**Which of the crystals that contain germanium has the wanted transverse speed of sound?**

We have 13 crystals that contain germanium. We look for one with a transverse speed of sound of 3.34 km/s, within 0.07 km/s. Each candidate is calculated separately with MACE-MPA-0, using MACE 0.3.16. Earlier calculations give the mean nearest-neighbour distance of each candidate. They are listed below.

| candidate | structure | mean nearest-neighbour distance (Å) |
|---|---|---|
| Si9Ge5 | R3m | 2.389 |
| NaAgGeS3 | P2_1 | 2.364 |
| Co3Pd3Si2Ge | Pm | 2.327 |
| Pd2PtIrGe4 | Pm | 2.501 |
| Ni3Ge | Cu3Au type | 2.529 |
| Hf3Ge3N8 | R-3m | 1.990 |
| Mg2NbGeO6 | R3 | 1.974 |
| La3Ge2N3O4 | Immm | 2.148 |
| Mg3Si2GeAs6 | P31m | 2.426 |
| LuScGe2O7 | C2 | 1.836 |
| Sc2TiGeO7 | Cm | 1.852 |
| Fe6Ge2C | P-62m | 2.252 |
| HfGeO4 | I-4m2 | 1.949 |

What do earlier results tell us? For crystals that contain germanium, the transverse speed of sound is mostly lower when the mean nearest-neighbour distance is larger. We pick candidates with this in mind.

For Fe6Ge2C, the first candidate, we get 2.88 km/s. The result lies below the target. So we turn to La3Ge2N3O4, which has a smaller mean nearest-neighbour distance of 2.148 Å. Its value is 3.33 km/s. This crystal is the one we were looking for.